Mean nearest-neighbour distance of CdO (rock salt) as a function of biaxial strain in the (110) plane

This entry determines the biaxial strain in the (110) plane at which the mean nearest-neighbour distance of CdO (rock salt) reaches 2.3541 Å, within 0.0005 Å, using PET-MAD-S 1.6 calculations in UPET. Of all possible settings, only -1, 0, +1 and +2 % are covered by calculations.

The first run, at -1 %, gives 2.3287 Å. It is known that stretching a crystal usually moves its atoms apart. With the current value too low, the next run uses +1 % and yields 2.3526 Å.

Moving further in the same direction, to +2 %, gives 2.3539 Å. Here the result is close enough to 2.3541 Å to fall within the tolerance, which ends the search.